Adjusting the mean nearest-neighbour distance of W3MoSi6Ge2 (C2/m) by varying the biaxial strain in the (100) plane

To determine the biaxial strain in the (100) plane at which W3MoSi6Ge2 (C2/m) attains a mean nearest-neighbour distance of 2.593 Å, within 0.003 Å, a series of r2SCAN calculations was carried out in VASP 6.6.1. Only the settings -3, -2, -1 and 0 % can be examined, as the runs are restricted to these values.

The first calculation, at 0 %, gives 2.603 Å. It is known that stretching a crystal usually moves its atoms apart. As the result so far was too high, the search continued with -2 %, yielding 2.575 Å.

Drawing a straight line through the last two points suggests a setting of about -0.7 %. The calculation at -1 %, the nearest possible value, gives 2.591 Å. This is close enough to the target of 2.593 Å, and the search ended after three runs.